Which of 9 crystals of space group P2/m has a longitudinal speed of sound of 8.318 km/s, within a tolerance of 0.090 km/s? To answer this, the longitudinal speed of sound is computed for each candidate in turn with MACE-MPA-0 in MACE.

The candidates and their known values of the mean atomic mass are presented in the following table.

```json
[
  {"candidate": "BeSnPb2Te4", "mean atomic mass (u)": 131.57},
  {"candidate": "TaSbO5", "mean atomic mass (u)": 54.67},
  {"candidate": "CoNi3Sn4", "mean atomic mass (u)": 88.73},
  {"candidate": "BaZrAl4Si4", "mean atomic mass (u)": 44.88},
  {"candidate": "PdPtS2", "mean atomic mass (u)": 91.41},
  {"candidate": "Hf6NbVN8", "mean atomic mass (u)": 82.93},
  {"candidate": "TaWMo2", "mean atomic mass (u)": 139.17},
  {"candidate": "Sc2AlInN4", "mean atomic mass (u)": 35.97},
  {"candidate": "MnFe2Ni3", "mean atomic mass (u)": 57.12}
]
```

In crystals of space group P2/m, a higher mean atomic mass has usually been associated with a lower longitudinal speed of sound. This observation, limited to crystals of space group P2/m, guides the order in which candidates are examined.

1. The first calculation concerns BeSnPb2Te4 and yields a longitudinal speed of sound of 2.651 km/s.
2. As the result is too low, Sc2AlInN4 is chosen next, its mean atomic mass of 35.97 u being lower. It produces 8.314 km/s.

The value lies within the tolerance of the target, and the crystal sought has been identified after two runs.